We determine, with PBEsol calculations in Quantum ESPRESSO, the biaxial strain in the (010) plane that brings the in-plane stress of ZnPbS2 (Cm) to -0.8 GPa within 0.1 GPa. Calculations are available only at -1.5, -0.75, +0.75 and +1.5 %.

A first calculation at -0.75 % gives -0.4 GPa. It is known that more stretching needs more tensile stress. With the value so far too high, the search moves to -1.5 %, which yields -0.8 GPa. This run is within the tolerance, and the search concludes after two runs.